I ask which of 8 crystals that contain magnesium has a minimum direct gap of 1.62 eV, within 0.10 eV, and calculate the minimum direct gap one candidate at a time with PBEsol in Quantum ESPRESSO.

Earlier calculations give the formation energy for each candidate, as summarised below.

| candidate | structure | formation energy (eV/atom) |
|---|---|---|
| NaMgF3 | Pnma | -3.2382 |
| Mg4ZnO5 | C2/m | -2.5048 |
| MgGeO3 | Cmcm | -2.1183 |
| Mg2Ag2CS | P4mm | 0.1358 |
| Mg3Zn3Te5S | P3m1 | -0.6716 |
| Mg2TiSnO6 | R3 | -2.5663 |
| MgZn3Cd2O6 | Cm | -1.4847 |
| Mg2SeS | R-3m | -1.3674 |

Since earlier results for crystals that contain magnesium mostly pair a higher formation energy with a smaller minimum direct gap, I use the formation energy to pick which candidate to try.

Mg4ZnO5 is calculated first and gives 3.91 eV.

Since the value is too high, the next candidate should have a higher formation energy. I take Mg2SeS (-1.3674 eV/atom), which yields 2.66 eV.

A linear estimate from the last two points gives a formation energy of about -0.4211 eV/atom. I therefore calculate Mg3Zn3Te5S, with -0.6716 eV/atom the closest remaining, and get 1.26 eV.

I stopped the search once no untried candidate remained with formation energy between -1.3674 eV/atom and -0.6716 eV/atom, the range implied by my results and by the search rule. In total I made three runs. The closest I came was Mg3Zn3Te5S's 1.26 eV.